The mean nearest-neighbour distance of Si7Sn (Amm2) as a function of biaxial strain in the (001) plane

We want to find the biaxial strain in the (001) plane at which Si7Sn (Amm2) has a mean nearest-neighbour distance of 2.384 Å, to within 0.002 Å. The calculations use LAK in VASP. Keep in mind that the runs are limited to -2, -1, 0, +1 and +2 %.

Starting at 0 %, we obtain 2.393 Å.
We are too high at the moment. Recall that stretching a crystal usually moves its atoms apart. Following that, we try -2 % next, which gives 2.375 Å.
A straight line through the last two runs reaches the target at about -1.0 %. The nearest available setting is -1 %, and it gives 2.384 Å.
This lands close enough to 2.384 Å, and we stop.